The aim is to find the strain along [001] under uniaxial stress that brings the band gap of Ta3NbO10 (Pmm2) to 1.94 eV, to within 0.01 eV. Each run is a calculation with PBE in VASP 6.6.1. Calculations are available only at 0, +1.5, +3 and +4.5 %.

At 0 %, the first calculation gives 1.79 eV. At the first setting, which lies at the edge of the range, the value was too low. The search continues on the only side left, with +3 %, and the result is 1.89 eV. A linear estimate from the two latest runs gives about +4.5 %. Running at +4.5 %, the closest available setting, yields 1.94 eV. Since the value is now within the tolerance, no further runs are needed. The search took three runs in all.